This entry tracks a search over pressure for B2PN (P3m1). The target is a lattice parameter c of 4.837 Å within 0.001 Å, and each run uses GFN1-xTB in tblite. Only 0, 1.5, 3 and 4.5 GPa are available as settings for the runs.

A first run is made at 0 GPa and gives 4.853 Å. Current result is too high, and pressure usually shortens the lattice parameters. That points to 3 GPa, which comes out at 4.837 Å. Close enough to 4.837 Å. Done after two runs.